The question taken up next concerns MgO (wurtzite): which strain along [11-20] under uniaxial stress gives it a band gap of 4.017 eV, to within 0.008 eV? It is settled by calculations with SCAN in GPAW. The structures used here are those obtained from a preceding relaxation with PBEsol. Calculations are available at -0.8, 0, +0.8 and +1.6 % and at no other settings.

Starting at 0 % gives a value of 4.142 eV. The value exceeds the target, but one run alone does not reveal which way the setting should change. A second run at +0.8 % gives 4.095 eV. A straight line through the last two runs reaches the target at about +2.13 %. The nearest available setting is +1.6 %, which gives 4.013 eV. Here the result agrees with the target of 4.017 eV to within the tolerance, and the search closes after three runs.